## Searching crystals that contain cobalt for a chosen formation energy

Among 11 crystals that contain cobalt, we calculate the formation energy of one candidate at a time with r2SCAN in VASP, looking for one within 0.05 eV/atom of −0.52 eV/atom. The table below collects the mean nearest-neighbour distance of each candidate, taken from earlier calculations.

| candidate | mean nearest-neighbour distance (Å) |
|---|---|
| Mn4Al5Co (P4/mmm) | 2.572 |
| CoNiRu2Si4 (Cmmm) | 2.462 |
| Co2As2O7 (C2/m) | 1.770 |
| AlCoBi2O6 (R3) | 1.989 |
| CdCoO2 (P4/mmm) | 2.232 |
| Co4Se3S5 (R3) | 2.301 |
| Co2NiIrSi8 (C2/m) | 2.304 |
| TaVCo6 (P-6m2) | 2.444 |
| CoCuSn2 (P-3m1) | 2.562 |
| Co2NiSe4 (spinel) | 2.305 |
| NbCo2Ir (Heusler) | 2.608 |

For crystals that contain cobalt, earlier results show that mean nearest-neighbour distance and formation energy tend to rise together: a larger mean nearest-neighbour distance mostly means a higher formation energy. We use this to pick the next candidate.

The search begins with CoCuSn2, giving 0.06 eV/atom. The value lies above the target. A crystal with a smaller mean nearest-neighbour distance should help, so Co4Se3S5 (2.301 Å) is next, giving −0.32 eV/atom. On a straight line through the last two results, the target falls at a mean nearest-neighbour distance of about 2.164 Å. So we try CdCoO2, the closest one left at 2.232 Å, and get −0.99 eV/atom. Here the search runs out of options. The results and the rule behind the search agree that the mean nearest-neighbour distance should lie between 2.232 Å and 2.301 Å, and no candidate we have not yet tried comes within those bounds. For comparison, Co4Se3S5 got closest, at −0.32 eV/atom.